**Search among crystals that contain arsenic for a target mean nearest-neighbour distance**

Candidates are taken from 10 crystals that contain arsenic and calculated one by one with UPET at the PET-OMAD-S level, until one has a mean nearest-neighbour distance within 0.0100 Å of 2.4066 Å.

The candidates and their known mean atomic mass:

| candidate | structure | mean atomic mass (u) |
|---|---|---|
| Al4Bi2SbAs | P-42m | 90.32 |
| Ga4As3P | Pmm2 | 66.83 |
| In5AsP2N2 | Cm | 73.90 |
| Cu3AsP | P-6m2 | 59.31 |
| Li2PbAsN | P4/mmm | 62.00 |
| SrPd2As2 | P4/nmm | 90.06 |
| AlGaIn2AsP3 | Cm | 61.77 |
| Ga6SbAs4P | P3m1 | 72.56 |
| Tl2Pt10AsP | Pmmm | 176.10 |
| Al2In2Sb3As | Fmm2 | 90.48 |

For crystals that contain arsenic, earlier results indicate that the mean nearest-neighbour distance is mostly larger where the mean atomic mass is higher. Candidates are selected accordingly.

Candidate 1: Li2PbAsN, result 2.2928 Å. This is too low, so a crystal with a higher mean atomic mass is next: SrPd2As2, with 90.06 u. It gives 2.6783 Å. A straight line through the last two results puts the target at a mean atomic mass of about 70.28 u. Of the candidates left, Ga6SbAs4P comes nearest, at 72.56 u, and it gives 2.4466 Å. Fitting a straight line to the last two points gives a mean atomic mass of about 69.54 u. Ga4As3P, at 66.83 u, is the nearest match left. It yields 2.4039 Å. This crystal fits the search, which ends after four runs.